Finding the biaxial strain in the (10-10) plane at which AlN (wurtzite) reached a chosen mean nearest-neighbour distance

We searched for the biaxial strain in the (10-10) plane at which AlN (wurtzite) had a mean nearest-neighbour distance of 1.882 Å, allowing a deviation of 0.001 Å. All runs used PBE+D3(BJ) in CP2K. We restricted ourselves to -0.5, 0, +0.5 and +1 %, because no calculations could be carried out at any other setting.

As a starting point we chose +1 %. The result was 1.891 Å.

We were too high at this stage. Since stretching a crystal usually moves its atoms apart, we moved to +0.5 %, on the side that should correct this. That run gave 1.889 Å.

Still short of the target, we kept going in the same direction to 0 %. The result was 1.887 Å.

The last step went the right way but not far enough. We moved further, to −0.5 %, and got 1.882 Å.

This was within the tolerance, so the search stopped here.